# Finding the biaxial strain in the (001) plane that gives Zn3Pt3Ge2 (Pm) a wanted density

The question here concerns Zn3Pt3Ge2 (Pm): what biaxial strain in the (001) plane brings its density to 12.335 g/cm³, give or take 0.005 g/cm³? Calculations with PBEsol, carried out in the unnamed code, provide the answer. For this question we are restricted to runs at -2.4, -1.6, -0.8 and 0 %.

The first run, at −0.8 %, gives 12.359 g/cm³.

The result up to this point is too high. It is known that stretching a crystal usually lowers its density, so the setting has to be shifted accordingly, and with 0 % the calculation gives 12.335 g/cm³.

That is within the tolerance around the target of 12.335 g/cm³, which brings the search to an end.